Among 10 crystals of two elements, we seek one whose degree of spin polarisation near the Fermi level is 32.7 %, to within 2.0 %. Each candidate is calculated in turn with PBE, using ABINIT. Before these calculations, the structures were relaxed with a different method, PBEsol. We have at our disposal the mean atomic mass of each candidate, listed in the table below.

| candidate | structure | mean atomic mass (u) |
|---|---|---|
| VGa3 | Pm-3n | 65.03 |
| Ti3Ag5 | P4/mmm | 85.37 |
| MnZn | CsCl type | 60.16 |
| FeSi | zinc blende | 41.97 |
| TiIn | CsCl type | 81.34 |
| CoCu | CsCl type | 61.24 |
| FeSi | rock salt | 41.97 |
| HfCo | CsCl type | 118.71 |
| CuRh | CsCl type | 83.23 |
| AlCo | R-3m | 42.96 |

The choice is guided by a tendency seen in earlier results for crystals of two elements: a higher mean atomic mass mostly goes with a lower degree of spin polarisation near the Fermi level.

For HfCo, the first candidate, the degree of spin polarisation near the Fermi level is found to be 4.4 %.

The value lies below the target, which points to a crystal with a lower mean atomic mass. For Ti3Ag5, with 85.37 u, the result is 6.0 %.

This is too low, so a crystal with a lower mean atomic mass is taken next: MnZn, with a mean atomic mass of 60.16 u. It gives 52.6 %.

From a linear estimate based on the last two results, the target should lie at a mean atomic mass of about 70.93 u. The nearest candidate left is VGa3 (65.03 u), which gives 31.8 %.

This meets the requirement, and the search is complete after four runs.